Using HSE06@PBE in GPAW 26.7.0, we look for the strain along [010] under uniaxial stress that brings the minimum direct gap of Li8SiGeO8 (Amm2) to 6.38 eV, within 0.01 eV. Before any of this, the structures had been relaxed with a different method, PBEsol. We're limited here, because the only settings available for a run are -1.6, -0.8, 0, +0.8 and +1.6 %.

Our opening run at 0 % yields 6.50 eV.

That is too high, and from a single run we can't tell which way to move, so the second run goes at −1.6 %. It gives 6.55 eV.

That step went the wrong way, so the next run is at +0.8 % on the other side, giving 6.44 eV.

From the last two runs, a straight line suggests about +2.11 %. So +1.6 % is next, being the nearest we have, and it comes out at 6.38 eV.

This lands close enough to 6.38 eV, so we are done after four runs.

The following table lists each of these runs, from the first one to the last.

```
strain (%)  minimum direct gap (eV)
0                              6.50
−1.6                           6.55
0.8                            6.44
1.6                            6.38
```